Volume per atom of Ga3In2Sb5 (I-4m2) as a function of biaxial strain in the (001) plane

The question is this. At what biaxial strain in the (001) plane does the volume per atom of Ga3In2Sb5 (I-4m2) reach 32.477 Å³, within 0.040 Å³? We answer it with vdW-DF-cx calculations in SIESTA 5.4.2. We can only run the calculations at 0, +0.8, +1.6 and +2.4 %.

We start at 0 %. The result is 31.950 Å³. The result so far is too low. Physics gives a guide here: stretching a crystal usually gives it more volume. Following it, we choose +1.6 % and obtain 32.450 Å³. That lies within the tolerance. The search is complete after two runs.